Among 11 crystals of two elements, one is to be found whose density of states near the Fermi level equals 0.361 states/eV per atom within a tolerance of 0.030 states/eV per atom. The candidates are calculated one after another, with RPBE+SOC in Elk 10.4.9. Prior to these calculations, each crystal structure was relaxed with PBEsol. For all candidates, the mean atomic mass is known in advance. The values are as follows.

```
candidate	structure	mean atomic mass (u)
ZrAl3	Cu3Au type	43
ZrRu3	Cu3Au type	99
CoSi2	fluorite	38
HfC	rock salt	95
TiC	rock salt	30
RuSi2	fluorite	52
NbC	rock salt	52
ZrC	rock salt	52
TaGe	zinc blende	127
ZrIr3	Cu3Au type	167
NiSi2	fluorite	38
```

Among crystals of two elements, a higher mean atomic mass has mostly been found to go with a higher density of states near the Fermi level. The choice of candidates is guided accordingly. A first calculation is made for ZrAl3, giving 0.450 states/eV per atom. As the result is too high, TiC is taken next, its mean atomic mass of 30 u being lower. The calculation gives 0.143 states/eV per atom. Since the result falls short of the target, the next candidate should have a higher mean atomic mass. CoSi2 is chosen (38 u), and 0.344 states/eV per atom is obtained. This crystal is therefore the one sought, and the search is ended.